Our question is this: which thickness of a film with (11-20) faces brings the ionisation energy of LiBC (P6_3/mmc) to 3.976 eV, to within 0.030 eV? To find out, we run calculations with r2SCAN in GPAW. The available settings are 4.1, 5.5, 6.9 and 8.2 Å, and runs can only be done at these values.

Our first run is at 6.9 Å. It gives 4.597 eV. This value is above the target. With only one run, we cannot yet tell which direction helps, so we try 4.1 Å next and get 3.972 eV. Good, that lies within the tolerance of the target value. The search ends here.